The aim was to identify, among 16 crystals of three elements, a crystal whose minimum direct gap is 1.71 eV to within 0.20 eV, with each candidate calculated in turn by PBEsol in GPAW. Prior to these calculations, all structures were relaxed with PBE.

The mean atomic mass of each candidate, which was already known, is listed in the following table.

```
candidate	mean atomic mass (u)
HfSnO4 (P2_1/m)	60
Si3GeO8 (C2)	24
AlHO2 (Pnma)	15
W3MoO12 (R-3)	52
Zn2SiO4 (I-42d)	32
Y3Si6N11 (P4bm)	29
WPbO4 (I4_1/a)	76
Ga3AsP2 (P3m1)	58
Mg3CdTe4 (P-43m)	87
YHO2 (Pnma)	30
HfSiC2 (R3m)	58
Sc2InN3 (P-3m1)	41
La3ScO6 (P3m1)	56
TaAlO4 (C2/m)	45
MgHgSe2 (R3m)	96
KAu3S2 (C2/m)	116
```

Earlier results for crystals of three elements show that those with a higher mean atomic mass mostly have a smaller minimum direct gap. This guides the choice among the candidates.

1. A first calculation for Si3GeO8 gives 4.64 eV.
2. The value lies above the target, and the next candidate, WPbO4, has a higher mean atomic mass of 76 u. It yields 3.28 eV.
3. Being too high, this led us to a candidate with a higher mean atomic mass, namely MgHgSe2 (96 u), for which the calculation gives 0.21 eV.
4. A linear estimate from the last two results places the target near a mean atomic mass of 86 u. The closest remaining candidate is Mg3CdTe4, with 87 u. It gives 1.62 eV.

This crystal is therefore the one that was looked for, and the search ends after four runs.